# Formation energy across crystals of space group C2: progress toward a match

Our aim was to identify, among 8 crystals of space group C2, a crystal with a formation energy of -2.38 eV/atom to within 0.04 eV/atom. Each candidate's formation energy was calculated in turn with WC in GPAW. The mean nearest-neighbour distance of each candidate is known from earlier calculations and is listed in the table below.

| candidate | mean nearest-neighbour distance (Å) |
|---|---|
| Li2Ga2SeS3 | 2.34 |
| Li2Ga2Se3S | 2.38 |
| GaPSe2S2 | 2.16 |
| Si2GeO6 | 1.65 |
| Cd2Sn2AsP3 | 2.54 |
| Cd2Ge2AsP3 | 2.40 |
| AlPSe2S2 | 2.16 |
| ScPSe2S2 | 2.18 |

Among crystals of space group C2, a larger mean nearest-neighbour distance has generally gone together with a higher formation energy in earlier results, so the search was steered accordingly. We began with Li2Ga2Se3S and obtained a formation energy of -0.92 eV/atom. With the value above the target, we moved to Si2GeO6, whose mean nearest-neighbour distance of 1.65 Å is smaller, and found -2.37 eV/atom. This is the crystal that was sought, so the search ended here after two runs.